# Searching among crystals that contain lanthanum for a chosen mean nearest-neighbour distance

This section searches 10 crystals that contain lanthanum for one with a mean nearest-neighbour distance of 1.77 Å, to within 0.03 Å. Candidates are calculated one at a time with SevenNet-l3i5 in SevenNet 0.13.0.

The table below lists the candidates together with their mean atomic mass, which is already known.

| candidate | structure | mean atomic mass (u) |
|---|---|---|
| LaIn2 | Imma | 122.8 |
| LaGaO3 | Imma | 51.3 |
| La2LuScO6 | Cm | 59.4 |
| LaHfNO2 | Pmma | 72.7 |
| LaNi3Pb2 | P6/mmm | 121.6 |
| LaYTi2O6 | P4/mmm | 42.0 |
| LaGaO3 | C2/m | 51.3 |
| LaYSi2O7 | C2/c | 36.0 |
| La2ScTiO6 | R-3 | 46.7 |
| LaScTa2O8 | C222 | 56.1 |

Among crystals that contain lanthanum, earlier results show that those with a higher mean atomic mass mostly also have a larger mean nearest-neighbour distance. This trend guided the choice of candidates. For LaNi3Pb2, the first candidate, the mean nearest-neighbour distance is 2.76 Å. The value exceeds the target, and the search therefore moves to a lower mean atomic mass. For LaYTi2O6, with a mean atomic mass of 42.0 u, the result is 2.11 Å. Since the result lies above the target, the next candidate should have a lower mean atomic mass. This is LaYSi2O7, with 36.0 u, and its calculation gives 1.77 Å. This crystal therefore meets the target of 1.77 Å, and no further candidates need to be examined.